The pressure at which the longitudinal speed of sound of LuNiSb (half-Heusler) reaches 4.665 km/s, within 0.020 km/s, is sought by calculations with PBEsol in VASP. No settings other than 0, 2, 4 and 8 GPa were considered in the runs.

At 0 GPa, the first run yields 4.450 km/s. Since the value at the extreme setting was already too low, the search is limited to the settings on one side. 4 GPa is tried next and gives 4.654 km/s. The target of 4.665 km/s is met within the tolerance, and the search is stopped.